### Search over strain along [010] under uniaxial stress for a target uniaxial stress in Al2In2AsN3 (Cm)

We search for the strain along [010] under uniaxial stress at which the uniaxial stress of Al2In2AsN3 (Cm) reaches 0.968 GPa within 0.200 GPa, computing each run with PET-OMAD-S in UPET. Runs are possible only at -2.4, -1.2, +1.2 and +2.4 %, and the search therefore stays within this set.

Starting at -1.2 %, we find -1.272 GPa. So far the value is too low. We know that more stretching needs more tensile stress. The next run therefore uses +1.2 % and returns 0.985 GPa. The result meets the target of 0.968 GPa within the tolerance, so the search stops here.